Our task is to find the pressure at which Zr (hcp) has a maximum zone-centre phonon frequency without LO shift of 159.6 cm⁻¹, within 1.0 cm⁻¹. Calculations with PBE, run in GPAW, will answer it. We can carry out runs at 0, 1.5, 3 and 4.5 GPa and at no other settings.

Starting at 0 GPa, we find 152.2 cm⁻¹. An extreme setting was used first, and it produced a value below what we want. The search can only go one way from there. The next run, with 1.5 GPa, gives 159.1 cm⁻¹. The search is finished, since this value is close enough to 159.6 cm⁻¹. It took two runs.